This part of the data set records a search for the share of Ca replaced by Pb that brings the band gap of CaS (rock salt) to 1.1 eV, to within 0.1 eV, using calculations with rev-vdW-DF2 in CP2K 2026.2. The settings available for runs are 0, 25, 50 and 75 %, and each run uses exactly one of them.

The first run, at 0 %, gives 2.5 eV. The search began at one end of the settings, where the result turned out too high. Only one direction was left open after that, and the following run, at 50 %, gave 0.7 eV. Since the target falls between the values obtained at 0 % and 50 %, a run is made at 25 %, which lies between those settings. It gives 1.1 eV. With this the search was complete, since the result is within the tolerance.